This search goes through 12 crystals that contain yttrium looking for an effective electron mass of 0.417 mₑ within 0.030 mₑ. The effective electron mass of each candidate comes from a separate r2SCAN calculation in VASP. Each candidate's band gap is known from previous calculations and is listed below.

```
candidate  structure  band gap (eV)
YAlP2           P3m1            1.7
Y2MgO4        I4/mmm            3.6
YTlS2           R-3m            1.8
YScIn2N4        C2/m            2.3
LaYSi2O7          C2            5.3
YAl2CNO         R-3m            0.6
LuYAl2O6       P-3m1            4.2
YScAlN3         C2/m            0.8
Y2Al3InN6       C2/m            1.9
Y2GaN3        I4/mmm            1.2
YAl2InN4        C2/m            2.4
LaLuY2O6          Pm            4.4
```

In earlier results for crystals that contain yttrium, the effective electron mass was mostly larger where the band gap was larger. We use that to pick the next candidate.

1. The first candidate is LaYSi2O7, and its effective electron mass comes out at 0.601 mₑ.
2. Too high, so we pick a candidate with a smaller band gap. LuYAl2O6 has 4.2 eV and gives 0.405 mₑ.

This crystal meets the target within the tolerance. The search took two runs in total.